The aim was to find the biaxial strain in the (11-20) plane at which the mean nearest-neighbour distance of CrAgSe2 (R3m) reached 2.509 Å within 0.003 Å. This was determined from PET-OMat-S calculations in UPET 0.3.1. The grid of settings comprised -3, -1.5, 0, +1.5 and +3 % only.

Starting at 0 %, we obtained 2.554 Å.

Because stretching a crystal usually moves its atoms apart, and the result up to that point was too high, -3 % was chosen next. It gave 2.511 Å.

This lay close enough to the target of 2.509 Å, and the search stopped after two runs.